**The strain along [0001] under uniaxial stress at which CdGeAsP (R3m) reaches a chosen volume per atom**

For CdGeAsP (R3m), the volume per atom is to be brought to 23.96 Å³, within 0.01 Å³, by choosing the strain along [0001] under uniaxial stress. Calculations with PBEsol in GPAW 26.7.0 at different settings settle the question. Here the available settings are -3, -2, -1 and 0 %, and results exist for no others.

A first calculation at -1 % yields 24.05 Å³. As the value we have is too high, we use the fact that stretching a crystal usually gives it more volume to decide where to go next. This points to -3 %, for which the calculation gives 23.88 Å³. A straight line through the last two runs reaches the target at about -2.1 %. The nearest available setting is -2 %, which gives 23.96 Å³. This is within the tolerance, so the search ends here after three runs.